# Controlling the electron affinity of BiSb5Te9 (single layer) through the strain along a shortest lattice vector under uniaxial stress

To determine the strain along a shortest lattice vector under uniaxial stress at which BiSb5Te9 (single layer) attains an electron affinity of 4.464 eV, within 0.007 eV, a series of PBE calculations was carried out in GPAW 26.7.0. Calculations are available only at 0, +0.5, +1 and +2 %, so the search is confined to these settings.

The search begins at +2 %, where the value is 4.535 eV. With the first run placed at one end of the range of settings and its result too high, the remaining candidates all lay on one side, and the following run, at +0.5 %, gave 4.434 eV. According to a linear estimate from the last two runs, the target lies near +0.95 %. At +1 %, the nearest setting available, the calculation yields 4.466 eV. That result falls within the tolerance, which brought the search to an end.

In the table below, the runs described above appear in the sequence in which they were performed.

| strain (%) | electron affinity (eV) |
|---|---|
| 2 | 4.535 |
| 0.5 | 4.434 |
| 1 | 4.466 |